## Matching a target band gap in Cd4TeSe2S (Pm) by varying the biaxial strain in the (010) plane

The biaxial strain in the (010) plane is sought at which the band gap of Cd4TeSe2S (Pm) reaches 0.39 eV, within 0.01 eV. This is answered by calculations with PBE+D3 in CP2K 2026.2. For the structures, an earlier relaxation with PBEsol was used. The runs are limited to 0, +0.75, +1.5 and +2.25 %.

A first run at 0 % gives 0.47 eV.

Too high a value was returned by the first run. That run had been made at an extreme setting. For this reason the remaining candidates all lie on one side, and +0.75 % is taken next. The result is 0.39 eV.

This lies within the tolerance of the target. The search is finished after two runs.